At what strain along [11-20] under uniaxial stress does AlInAsP (P3m1) attain a band gap of 0.607 eV, to within 0.010 eV? Calculations with PBE in VASP are used to answer this. Within this study, a crystal can be evaluated at 0, +1.5, +3 and +4.5 % only.

At 0 %, the initial calculation yields 0.634 eV.

The initial calculation was made at an extreme setting and produced a value above the target. This leaves only settings on one side, and the search proceeds to +1.5 %, for which the result is 0.569 eV.

The settings 0 % and +1.5 % are neighbours, and the target of 0.607 eV lies between their results, but neither result is within the tolerance. The closer of the two is 0 %, with 0.634 eV. A linear interpolation between them reaches the target at about +0.6 %.